At which biaxial strain in the (001) plane does the density of Co (fcc) come to 9.32 g/cm³, within 0.02 g/cm³? Calculations with PBEsol, run in VASP 6.6.1, are used to settle this. The available settings are -2.4, -1.2, 0, +1.2 and +2.4 %, and runs at any other setting are not possible.

The first run, at -2.4 %, gives 9.61 g/cm³. The latest result is too high. The next setting is taken from the side indicated by the fact that stretching a crystal usually lowers its density, so the search proceeds to 0 %, where the value is 9.41 g/cm³. Drawing a straight line through the two most recent results puts the target near +1.1 %, so the next run uses the closest available setting, +1.2 %, and obtains 9.32 g/cm³. The result is within the tolerance, so the workflow accepts it and stops the search.